Using PET-OMAD-S in UPET, we calculate the Debye temperature of 13 crystals that contain indium one by one until one comes within 10 K of 411 K. For each candidate the mean atomic mass is already available:

```
candidate       structure  mean atomic mass (u)
YScIn2N4             C2/m                  52.4
Al3Ga3InAs7            Cm                  66.4
In5As3P2              R3m                  86.1
YScIn2N4               Pm                  52.4
YIn3           Cu3Au type                 108.3
In4BiP3             P-43m                  95.1
InPO4            I4_1/amd                  35.0
Al2InAsN2           I-4m2                  45.3
Ga4In2As3P3            Cm                  68.9
AlGaIn2Sb2As2          Cm                  90.0
YAlInN3                Cm                  45.5
AlInS3                 Cc                  47.6
Al2Ga3InN6             R3                  38.5
```

The choice is guided by a trend seen in earlier results for crystals that contain indium: the ones with a higher mean atomic mass mostly have a lower Debye temperature.

The first candidate is YIn3, and its Debye temperature comes out as 229 K. That is too low. The next candidate, Al3Ga3InAs7, has a lower mean atomic mass (66.4 u) and gives 312 K. Too low, so the next candidate should have a lower mean atomic mass. We take YAlInN3 (45.5 u) and get 414 K. So this crystal matches within the tolerance, and the search stops here.